### Finding the thickness of a film with (100) faces that gives Hf2TaSi2 (P4/mbm) a chosen mean nearest-neighbour distance

Here we search for the thickness of a film with (100) faces that gives Hf2TaSi2 (P4/mbm) a mean nearest-neighbour distance of 2.5697 Å, to within 0.0004 Å. The calculations are done with r2SCAN+rVV10, using the unnamed plane-wave code. Only the following settings are open to us for calculations: 6.8, 10.2, 13.6 and 16.9 Å. Any answer must come from one of these.

As a starting point we choose 10.2 Å, and the calculation gives 2.5737 Å.

This is too high. From one run alone we cannot tell which way to move, so a second run is made at 13.6 Å. It gives 2.5698 Å.

This is within the tolerance, so we stop. In total the search needed two runs.